Task: among 11 crystals that contain tellurium, find one with a minimum direct gap of 1.097 eV, within 0.080 eV. Method: HSE06@PBE. Program: GPAW. One candidate per run. The structures used here come from a relaxation with PBEsol. That step came first. The candidates, with their known mean atomic mass:

\begin{tabular}{lr}
\hline
candidate & mean atomic mass (u) \\
\hline
Mg2Cd4Te3Se3 (P3m1) & 93.2 \\
Cd5HgTeSe5 (Cm) & 107.1 \\
Zn8Cd2TeSeS8 (Pm) & 60.5 \\
Cd10TeSe8S (Cm) & 95.8 \\
WTeO6 (P4/mmm) & 50.9 \\
Pb2TeS (C2/m) & 143.5 \\
Zn4Te2SeS (Amm2) & 78.5 \\
K2Te3 (Pnma) & 92.2 \\
Rb2TeO3 (C2/m) & 57.8 \\
Zn6TeSe3S2 (Cm) & 68.4 \\
Cd3HgTe4 (P3m1) & 131.0 \\
\hline
\end{tabular}

Earlier results for crystals that contain tellurium show a trend. Those with a higher mean atomic mass mostly have a smaller minimum direct gap. This guides the choice of candidates. Start with Rb2TeO3. The run gives 4.988 eV. Too high. So the next candidate has a higher mean atomic mass. This is Cd3HgTe4, at 131.0 u. Result: 0.860 eV. Below the target. Next candidate: Cd5HgTeSe5, with a lower mean atomic mass of 107.1 u. Result: 0.943 eV. A straight line through the last two results puts the target at a mean atomic mass of about 62.8 u. Of the candidates left, Zn8Cd2TeSeS8 comes nearest with 60.5 u, and it gives 1.555 eV. A linear estimate places the target near a mean atomic mass of 95.4 u. The next candidate is Cd10TeSe8S (95.8 u), the closest of those remaining, with a result of 1.135 eV. The result is within the tolerance. This crystal is the answer. The search took five runs.